Dependence of the longitudinal speed of sound of Si (P6_3/mmc) on the biaxial strain in the (0001) plane and choice of a working point

The question here is which biaxial strain in the (0001) plane gives Si (P6_3/mmc) a longitudinal speed of sound of 8.44 km/s, to within 0.02 km/s. Calculations with PBEsol, run in Quantum ESPRESSO, are used to answer it. Within this protocol, a run can be made at each of 0, +1, +2 and +3 %, and at no setting outside this list.

Starting at +1 %, the result is 8.55 km/s. This is too high. One run does not show which way to move, so a second run is made at +3 %. It gives 8.31 km/s. A linear estimate from the last two points puts the target near +1.9 %, so the run is made at +2 %, the closest setting available, and gives 8.43 km/s. This value satisfies the tolerance, so the protocol stops at this point.